The question addressed here is which biaxial strain in the (0001) plane gives ZrTi3MoN5 (R3m) a volume per atom of 9.809 Å³, to within 0.010 Å³. Runs are carried out with PBEsol in VASP 6.6.1. It should be borne in mind that the workflow permits runs at -2.4, -1.6, -0.8 and 0 % alone.

Run one is made at -2.4 % and gives 9.627 Å³. It is known that stretching a crystal usually gives it more volume. With the present value too low, the search therefore moves to -1.6 %, which returns 9.714 Å³. On a linear estimate from the two most recent runs, the target lies near -0.73 %. A run at -0.8 %, the nearest available setting, gives 9.804 Å³. That lies within tolerance of the target of 9.809 Å³, and the search stops after three runs.

The following table sets out all of the runs above, in the order in which they were performed.

<table>
<tr><th>strain (%)</th><th>volume per atom (Å³)</th></tr>
<tr><td>-2.4</td><td>9.627</td></tr>
<tr><td>-1.6</td><td>9.714</td></tr>
<tr><td>-0.8</td><td>9.804</td></tr>
</table>